The question here is at which biaxial strain in the (0001) plane the strain normal to the plane of NbSe2 (P6_3/mmc) reaches -0.193 %, within 0.040 %. I answered it with PBE+D3(BJ) calculations in VASP. I could run the calculations only at the following settings: -1, -0.5, +0.5 and +1 %.

The starting point was -1 %, where the value came out as 0.408 %. The last result was too high, and because a crystal that is stretched in a plane usually gets thinner across it, the following run used -0.5 %. It returned 0.194 %.

From a straight line through the previous two runs, I estimated about +0.40 %. The nearest setting available was +0.5 %, where the value came out as -0.211 %. The result meets the target of -0.193 % within the tolerance, which ended the search after three runs.